The aim here is to find, among 13 crystals of three elements, one with a maximum zone-centre phonon frequency without LO shift of 821.2 cm⁻¹ to within 20.0 cm⁻¹. Each candidate gets its own r2SCAN+D3(BJ)-ATM calculation in the unnamed plane-wave code, one after the other. Here is the volume per atom of every candidate, as found in earlier calculations.

```
candidate  structure  volume per atom (Å³)
AlGaSe5          I-4                24.468
Al3AsP2         P3m1                21.085
YNbO4          P-4m2                11.383
TiAl2Ag       P4/mmm                15.915
Al4Se3S         P3m1                24.282
Cs2SiF6        Fm-3m                19.153
ZrTi3O8         Cmmm                10.943
NbWS4          P-6m2                18.884
SiSeS           P3m1                20.004
MgTiO3          P4mm                12.262
WMo3S8            Cm                18.143
TiSiO4       P-42_1m                 9.003
Al2SbAs         P3m1                25.786
```

We lean on earlier results for crystals of three elements, in which a larger volume per atom mostly goes together with a lower maximum zone-centre phonon frequency without LO shift.

First up is SiSeS, with a maximum zone-centre phonon frequency without LO shift of 524.1 cm⁻¹.

The value is too low, so we went for YNbO4, which has a smaller volume per atom of 11.383 Å³. It gives 664.1 cm⁻¹.

That is too low, so we moved to a crystal with a smaller volume per atom: TiSiO4, at 9.003 Å³. It gives 887.5 cm⁻¹.

Going by a linear estimate from the last two results, the target lies at a volume per atom of about 9.709 Å³. The best match left is ZrTi3O8 at 10.943 Å³, giving 810.8 cm⁻¹.

With that, we have found the crystal we wanted, and no further candidates need checking.